## Finding the strain along [0001] under uniaxial stress that gives FeTe (NiAs type) a chosen Fermi velocity

The question is which strain along [0001] under uniaxial stress brings the Fermi velocity of FeTe (NiAs type) to 3.504 ×10⁵ m/s, within 0.006 ×10⁵ m/s. Calculations with PBEsol in VASP answer it. Runs are possible only at -1, -0.5, +0.5 and +1 %.

The search starts at +1 %. The result is 3.411 ×10⁵ m/s. The first setting lay at the edge of the range. The resulting value was too low. The search could only continue in one direction. It continued with +0.5 %. The value there is 3.443 ×10⁵ m/s. A straight line through the last two results points to roughly -0.45 %. The next run uses -0.5 %, the nearest setting. It yields 3.501 ×10⁵ m/s. The search is done. The setting -0.5 % gives 3.501 ×10⁵ m/s, which meets the target.